Controlling the shortest interatomic distance of MoS2 (P6_3/mmc) through the pressure

Which pressure brings the shortest interatomic distance of MoS2 (P6_3/mmc) to 2.372 Å, within 0.001 Å, was established by successive PBEsol calculations with the unnamed plane-wave code. Only the settings 0, 0.3, 0.7, 1.5, 3, 7.5 and 10 GPa can be examined, as the runs are restricted to these values.

A first run at 0 GPa produces 2.380 Å. It is known that pressure usually brings the atoms closer together. As the result so far was too high, the search continued with 0.7 GPa, yielding 2.378 Å. The straight line connecting the two latest results crosses the target at about 2.80 GPa, and the nearest available choice, 3 GPa, gives 2.372 Å. This lies within the tolerance, and the search ended there.